## Searching over the biaxial strain in its plane to reach a target mean nearest-neighbour distance for TaVAs2Br2 (single layer)

We searched for the biaxial strain in its plane at which TaVAs2Br2 (single layer) had a mean nearest-neighbour distance of 2.5564 Å, allowing a deviation of 0.0005 Å. All runs used PET-OMat-S in UPET 0.3.1. We could only run calculations at -1, -0.5, 0, +0.5 and +1 %, so we limited the search to these settings.

We began with a run at 0 %, which gave 2.5605 Å. We were too high at this stage. Since stretching a crystal usually moves its atoms apart, we moved to -0.5 %, on the side that should correct this. That run gave 2.5580 Å. The last two runs defined a straight line, which met the target at about -0.82 %. We chose -1 % as the nearest setting, and it gave 2.5561 Å. That was close enough, and the search ended here.

To review the procedure, the table below shows every run in the order in which it was performed.

| strain (%) | mean nearest-neighbour distance (Å) |
|---|---|
| 0 | 2.5605 |
| -0.5 | 2.5580 |
| -1 | 2.5561 |